The question was which pressure brings the mean nearest-neighbour distance of Al3As2P (Imm2) to 2.390 Å, give or take 0.003 Å. I answered it with PBE runs in VASP. Keep in mind that the settings are limited to 0, 1.5, 3 and 6 GPa.

The first run, at 0 GPa, gave 2.419 Å.

So far the value is too high. Since pressure usually brings the atoms closer together, the next setting should be 1.5 GPa. It gives 2.403 Å.

A straight line through the last two runs reaches the target at about 2.7 GPa. The nearest available setting is 3 GPa. It gave 2.389 Å.

This lies within the tolerance of the target. The search took three runs.